**Which of the crystals of space group P3m1 has the wanted elastic constant C12**

Problem: find a crystal among 11 crystals of space group P3m1 with an elastic constant C12 of 130 GPa, within 1 GPa. Method: calculate the elastic constant C12 with EAM in LAMMPS 22 Jul 2025, candidate by candidate.

The mean nearest-neighbour distance of the candidates, from earlier calculations, is as follows.

| candidate | mean nearest-neighbour distance (Å) |
|---|---|
| CoNiPd | 2.534 |
| Ni2CuPt | 2.502 |
| FeCoPd | 2.548 |
| Fe2Co5Ni3 | 2.503 |
| Fe2Co7Pt | 2.498 |
| Al3NiCuPt | 2.547 |
| Co6Ni5Cu | 2.500 |
| Co3Cu4Pt | 2.514 |
| FeCoPt | 2.528 |
| Fe2Co5Cu3 | 2.511 |
| Al2CuPt2 | 2.496 |

Among crystals of space group P3m1, a larger mean nearest-neighbour distance mostly goes with a lower elastic constant C12, according to earlier results. We use this to choose the next candidate.

The search starts with Fe2Co5Ni3, which gives 156 GPa.

This is too high, so the next candidate should have a larger mean nearest-neighbour distance: FeCoPt, with 2.528 Å. It gives 152 GPa.

The result is above the target. We therefore turn to a crystal with a larger mean nearest-neighbour distance, namely FeCoPd (2.548 Å), and obtain 130 GPa.

This crystal meets the target of 130 GPa within the tolerance, so it is the one we wanted.